Heat capacity at 300 K of Ga2Au (antifluorite) as a function of share of Ga replaced by Al

At which share of Ga replaced by Al does the heat capacity at 300 K of Ga2Au (antifluorite) come to 23.75 J/(K·mol of atoms)? The answer is found by calculations with PBEsol in VASP 6.6.1. A deviation of up to 0.08 J/(K·mol of atoms) is accepted. Only the settings 0, 37.5, 50, 75 and 100 % are available for runs.

A first calculation is made at 0 %. It returns 25.00 J/(K·mol of atoms). With 50 %, the second run gives 24.15 J/(K·mol of atoms). It is chosen because the first run, made at the end of the range, gave a value that is too high. Only one side of the range was left to search. A linear estimate from the last two runs puts the target near 74 %. The closest setting that can be used is 75 %. It gives 23.76 J/(K·mol of atoms). The result matches the target of 23.75 J/(K·mol of atoms) within the tolerance. No further runs are needed.